## The shear modulus of crystals of space group C2/m and the search for a target value

Task: find which of 12 crystals of space group C2/m has a shear modulus of 55.20 GPa within 3.00 GPa, calculating the shear modulus with PET-OMAD-S in UPET for one candidate at a time. Known volumes per atom of the candidates, from earlier calculations:

| candidate | volume per atom (Å³) |
|---|---|
| Na2Ag4S3 | 19.600 |
| Ga2InCu3O6 | 11.763 |
| Pt2RuTe6 | 24.099 |
| Cu3AuSn4 | 19.309 |
| Tl2SnPbTe4 | 31.933 |
| NbP2 | 15.639 |
| Zr2Hf2CN3 | 11.794 |
| Pb2SeS | 27.049 |
| CaAsP2 | 20.279 |
| Al3Cu4 | 12.812 |
| NaLi2Co3O6 | 8.449 |
| MgAu2SnSe4 | 23.122 |

For crystals of space group C2/m, earlier results link a larger volume per atom mostly to a lower shear modulus. The next candidate is picked accordingly.

1. The first run, for Na2Ag4S3, gives 12.70 GPa.
2. The result is too low. Al3Cu4, with the smaller volume per atom of 12.812 Å³, follows and gives 47.48 GPa.
3. The last two results, joined by a straight line, point to a volume per atom near 11.305 Å³. Ga2InCu3O6, at 11.763 Å³, comes nearest and gives 53.13 GPa.

This crystal is therefore the answer, found after three runs.